Which of 11 crystals of space group I4_1/amd has a density within 0.2 g/cm³ of 4.5 g/cm³? Candidates are calculated one by one with PBE in VASP. The following table gives the known mean atomic mass of each candidate.

```
candidate  mean atomic mass (u)
Be2Pt                        71
Si2P                         29
Na                           23
CaGeH4                       19
TaAs3                       101
Li2H                          5
BP2                          24
Cr                           52
RuSi4                        43
Sr2Tl                       127
Li2F                         11
```

Earlier results for crystals of space group I4_1/amd show that those with a higher mean atomic mass mostly have a higher density. This guides the choice of the next candidate.

The first calculation, for Li2F, yields a density of 1.9 g/cm³. Since the value is below the target, a crystal with a higher mean atomic mass is chosen next. This is RuSi4 (43 u), which gives 4.6 g/cm³. With this result the target of 4.5 g/cm³ is met, and the search stops after two runs.